Finding the share of In replaced by B at which InP (zinc blende) reaches a target shear modulus

To find the share of In replaced by B that brings the shear modulus of InP (zinc blende) to 32 GPa (tolerance 4 GPa), we ran a series of PBEsol calculations in VASP. Within this study, runs can be made at 0, 25, 50, 75 and 100 % and at no other setting.

Starting from 100 %, we obtain 163 GPa. 75 % was tried next, because the first run, made at the end of the range of settings, gave a value that was too high and left candidates on one side only. It gave 78 GPa. At 50 %, the setting closest to the linear estimate of 61 %, the result is 52 GPa.

The linear estimate from the last two runs is about 31 %. Choosing the nearest setting, 25 %, gives 41 GPa. Linear estimation from the last two results places the target near 5 %, so we ran 0 %, which yields 32 GPa. The result agrees with the target of 32 GPa within the tolerance, so the search stopped here.